### A worked example: screening crystals of three elements by minimum direct gap

Among 16 crystals of three elements, we look for one whose minimum direct gap comes to 3.86 eV, allowing 0.10 eV either way. We calculate the minimum direct gap with rVV10 in Quantum ESPRESSO 7.5, one crystal at a time.

For each candidate, the formation energy is already known from earlier calculations. The table that follows lists them.

```
candidate,structure,formation energy (eV/atom)
C4S3F4,P-1,-0.548
B6PN5,R32,-0.861
Ge2SeS,P2_1/m,-0.344
C4S3Br4,P-1,0.013
CaZnCl4,P2/m,-1.922
TiPtSi,half-Heusler,-0.846
YSiTe3,P-31m,-0.720
SiGeP2,P3m1,-0.060
GeBi2Se4,R3m,-0.323
Hf3SnS8,P-3m1,-1.415
B6SbN5,R32,-0.339
Sc2TeSe2,R-3m,-1.450
HgPbTe2,P3m1,-0.066
SnPb2I6,P-3m1,-0.959
MgZnCl4,P2/m,-1.685
ZnCdCl4,P2/m,-1.266
```

Earlier results for crystals of three elements show that those with a higher formation energy mostly have a smaller minimum direct gap. We can use this to guide our choice among the candidates.

To begin, we calculate B6SbN5 and obtain a minimum direct gap of 0.93 eV. Since the value is too low, a crystal with a lower formation energy is chosen next. This is MgZnCl4, with -1.685 eV/atom, and it gives 3.87 eV. This falls within the tolerance, so the search is complete after two runs, and this crystal is our answer.